## Finding a crystal with a wanted band gap among crystals that contain tin

The question was which of 12 crystals that contain tin has a band gap of 2.012 eV, within 0.090 eV. The band gap had to be calculated with PBE in GPAW for one candidate at a time. For the structures themselves, I relied on an earlier relaxation with PBEsol.

For all candidates the mean atomic mass was already available, as follows:

| candidate | structure | mean atomic mass (u) |
|---|---|---|
| Si3SnC4 | Cm | 31 |
| Hf2SiSnO8 | Imm2 | 53 |
| Ag7Au2Sn3 | Amm2 | 125 |
| Si5SnPbC5 | Pm | 44 |
| Nb2SnPbO6 | P4/mmm | 61 |
| TiCd2SnO6 | R3 | 49 |
| BaSrTiSnO6 | P4mm | 49 |
| AuPdSn2 | P-3m1 | 135 |
| Co3Sn2Se2 | R-3m | 82 |
| BaAl2SnO6 | R32 | 41 |
| SrSnO3 | cubic perovskite | 51 |
| Si6Ge5Sn | P31m | 54 |

Earlier results for crystals that contain tin show that those with a higher mean atomic mass mostly have a smaller band gap. I used this to guide the choice of candidates.

1. I began with Ag7Au2Sn3, whose band gap came out as 0.000 eV.
2. The result being too low, the next candidate was Nb2SnPbO6, which has a lower mean atomic mass (61 u). It gave 0.000 eV.
3. This value is too low. A lower mean atomic mass was called for, so I chose Si3SnC4, at 31 u, which gave 2.002 eV.

The search can stop here, as this crystal matches the target value, 2.012 eV.